Sought here is a crystal among 8 crystals of space group P4mm with a density of states near the Fermi level of 0.467 states/eV per atom, within 0.040 states/eV per atom. Values come from vdW-DF in SIESTA 5.4.2, one candidate at a time. Relaxation of the structures had been done with PBEsol ahead of these runs. The table below lists the mean atomic mass of each candidate, which is already known.

<table>
<tr><th>candidate</th><th>mean atomic mass (u)</th></tr>
<tr><td>AlCoCuRu</td><td>62.6</td></tr>
<tr><td>FeNi3Pd2</td><td>74.1</td></tr>
<tr><td>Ta3Mo3N4</td><td>88.7</td></tr>
<tr><td>Fe4Co2NiPd</td><td>63.3</td></tr>
<tr><td>Ta3V3N4</td><td>75.2</td></tr>
<tr><td>FeCo2Ni3</td><td>58.3</td></tr>
<tr><td>Ta3W3N4</td><td>115.0</td></tr>
<tr><td>Mn2FeNi3</td><td>57.0</td></tr>
</table>

Earlier results for crystals of space group P4mm show that those with a higher mean atomic mass mostly have a lower density of states near the Fermi level. This guides the choice. Starting with AlCoCuRu gives 1.227 states/eV per atom. Above target, so the search moves to a higher mean atomic mass: Ta3Mo3N4 at 88.7 u gives 0.309 states/eV per atom. With the value too low, Ta3V3N4 is tried next for its lower mean atomic mass of 75.2 u. Result: 0.455 states/eV per atom. This is the crystal that was looked for. It meets 0.467 states/eV per atom, and the search needed three runs.